## The lattice parameter c of Si3Ge3PbC (R3m) as a function of pressure

At which pressure does the lattice parameter c of Si3Ge3PbC (R3m) come to 9.5902 Å, within 0.0100 Å? We answer this with PBE calculations in Quantum ESPRESSO. Runs are available at 0, 1.5, 3 and 6 GPa and at no other setting.

The search begins at 0 GPa, which gives 9.7143 Å. With the value too high, the study turns to the side that the physics favours, because pressure usually shortens the lattice parameters. It runs 1.5 GPa and obtains 9.6467 Å. Drawing a straight line through the last two results places the target near 2.8 GPa. We take 3 GPa, the nearest setting we can use, and obtain 9.5915 Å. The value is close enough to the target, so the search concludes after three runs.